Among 11 crystals of three elements, we want the one that reaches an effective hole mass of 7.0 mₑ, within 0.1 mₑ. We compute the effective hole mass with r2SCAN in GPAW 26.7.0, one crystal after another. The geometry comes from another method: we relax each crystal structure with PBEsol before computing anything else.

Here is the minimum direct gap for each candidate, taken from earlier calculations.

| candidate | structure | minimum direct gap (eV) |
|---|---|---|
| TiSiO4 | Cmmm | 1.555 |
| AlGa2P3 | I-4m2 | 2.107 |
| YTaO4 | I-4m2 | 3.579 |
| GeSnS2 | Pm | 0.999 |
| GaInN2 | R3m | 0.559 |
| Na2MoO4 | spinel | 4.774 |
| Ga4As3P | Pc | 1.342 |
| BPS4 | I-4 | 2.678 |
| InAlN2 | P3m1 | 1.368 |
| CaY2Se4 | spinel | 2.549 |
| ScAgO2 | I4_1/amd | 2.498 |

Among crystals of three elements, a larger minimum direct gap mostly goes with a larger effective hole mass, judging by earlier results. That guides our choice here.

The first candidate is ScAgO2, which gives 1.3 mₑ.

The result is below the target, so we go for a larger minimum direct gap. With Na2MoO4, at 4.774 eV, we get 7.1 mₑ.

That matches what we want, so this crystal is our answer.